At which biaxial strain in the (100) plane does the density of ZrHf3O8 (P-4m2) come to 9.444 g/cm³, to within 0.010 g/cm³? We answer this question with PBEsol calculations in VASP 6.6.1. The admissible settings for a run are -0.75, 0, +0.75 and +1.5 %. No other values can be treated.

At +0.75 %, the initial run gives 9.524 g/cm³. As the value found so far is too high and stretching a crystal usually lowers its density, the search continues with +1.5 %. The result at this setting is 9.439 g/cm³. The result is within the tolerance, so the target of 9.444 g/cm³ is met and no further runs are needed.